The maximum zone-centre phonon frequency without LO shift was to come to 1215.9 cm⁻¹, within 40.0 cm⁻¹, for one of 11 crystals of two elements. The candidates were calculated singly with PBE in Quantum ESPRESSO.

Earlier calculations had already given the mean nearest-neighbour distance of every candidate. These values are listed below.

| candidate | structure | mean nearest-neighbour distance (Å) |
|---|---|---|
| SrSi2 | P4_132 | 2.69 |
| NbRu3 | Cu3Au type | 2.75 |
| SiO2 | P2_13 | 1.62 |
| HgTe | zinc blende | 2.89 |
| GaN | wurtzite | 1.97 |
| V3S2 | R32 | 2.28 |
| LaB6 | Pm-3m | 1.86 |
| SnPb | R-3m | 3.47 |
| Pd3Sn | Cu3Au type | 2.86 |
| CsH | CsCl type | 3.33 |
| TaCd3 | Cu3Au type | 3.03 |

The candidates were ordered using earlier results for crystals of two elements: in those, a larger mean nearest-neighbour distance mostly meant a lower maximum zone-centre phonon frequency without LO shift.

1. The calculation for Pd3Sn, taken first, gave 191.9 cm⁻¹.
2. Too low, so the search moved to a smaller mean nearest-neighbour distance, choosing SiO2 at 1.62 Å. It gave 1202.1 cm⁻¹.

This crystal met the target within the tolerance, so the search ended here.